### In-plane stress of InBP2 (R3m) as a function of biaxial strain in the (10-10) plane

The biaxial strain in the (10-10) plane at which the in-plane stress of InBP2 (R3m) equals 4.86 GPa, to within 0.50 GPa, is found by calculations in UPET 0.3.1 with PET-OMat-S. Only the following settings are available for calculation: -3, -1.5, +1.5 and +3 %.

At +1.5 %, the first run yields 2.57 GPa.

With the value too low, the next setting is chosen on the side indicated by physics: more stretching needs more tensile stress. This gives +3 %, with the result 4.81 GPa.

The deviation from the target 4.86 GPa is within the tolerance. The search ends here.